The target was a Young's modulus of 38.35 GPa, within 3.00 GPa, among 8 crystals that contain antimony. Each candidate was calculated separately with SevenNet-l3i5 in SevenNet 0.13.0.

Values of the mean nearest-neighbour distance, taken from earlier calculations, were available for all candidates and are listed below.

| candidate | structure | mean nearest-neighbour distance (Å) |
|---|---|---|
| CuAg2Sb | Pmm2 | 2.853 |
| Ga2In2SbAs3 | R3m | 2.584 |
| Ba2ScSbO6 | P4/mmm | 2.198 |
| Mg14AgSb | P-6m2 | 3.107 |
| ScAlSb2 | P4/mmm | 2.930 |
| CsLaSb2O7 | P4/mmm | 2.154 |
| Al3SbAs2 | Cm | 2.536 |
| SrSbP | P4/nmm | 2.675 |

For crystals that contain antimony, earlier results showed that the Young's modulus was mostly lower where the mean nearest-neighbour distance was larger. The search made use of this.

1. The first candidate, CsLaSb2O7, gave a Young's modulus of 97.46 GPa.
2. Since the value was above the target, the search moved to a larger mean nearest-neighbour distance with Al3SbAs2, at 2.536 Å, which gave 69.09 GPa.
3. Following a straight line through the two latest results, the target lay at a mean nearest-neighbour distance of about 2.950 Å. ScAlSb2, at 2.930 Å, was the nearest of those left and gave 44.61 GPa.
4. A linear estimate through the last two results suggested a mean nearest-neighbour distance near 3.031 Å. The nearest remaining candidate, Mg14AgSb at 3.107 Å, yielded 25.71 GPa.

After four runs, the search was closed with no crystal found. The guiding rule and the earlier results placed the mean nearest-neighbour distance of the wanted crystal between 2.930 Å and 3.107 Å. No candidate left to try lay in this interval. The nearest value obtained was 44.61 GPa, for ScAlSb2.